The task is to find, among 8 crystals that contain yttrium, one with a band gap of 4.3 eV, to within 0.1 eV. Each candidate is calculated separately with OFR2 in VASP. The crystal structures were relaxed beforehand with PBEsol, a different method from the one used for the values here.

Before the search begins, the mean atomic mass is already available for every candidate, as shown below.

| candidate | structure | mean atomic mass (u) |
|---|---|---|
| YAuSO | R3m | 83 |
| LuYO3 | Pnma | 62 |
| Y2Au2SO3 | Pm | 81 |
| LaLu2YO6 | Pmn2_1 | 67 |
| YAuO2 | R-3m | 79 |
| Y4BiSbS4 | P4/mmm | 81 |
| Y2Au2S3O | Pm | 85 |
| YAuS2 | R-3m | 87 |

Earlier data on crystals that contain yttrium show a tendency that helps here. Those with a higher mean atomic mass mostly have a smaller band gap, and the next candidate is chosen accordingly.

The search starts with Y4BiSbS4, which gives 0.0 eV. Since the result lies below the target, we turn to a crystal with a lower mean atomic mass. This is LuYO3, at 62 u, and it gives 4.4 eV. The search ends with this crystal, after two runs.